Effect of pressure on the lattice parameter a of RuGe (P2_13)

The question is at which pressure the lattice parameter a of RuGe (P2_13) reaches 4.7431 Å, within 0.0030 Å. We answer it with LDA calculations in Quantum ESPRESSO. For this question, the choice is limited to 0, 2, 4 and 8 GPa, since those are the only settings at which runs are possible.

Run 1 is at 0 GPa and yields 4.7981 Å. The current value is too high, and pressure usually shortens the lattice parameters. This points to 4 GPa as the next setting. The run gives 4.7686 Å. A straight line through the last two runs reaches the target at about 7.5 GPa. The nearest available setting is 8 GPa, which gives 4.7420 Å. That meets the target within the tolerance, which ends the search after three runs.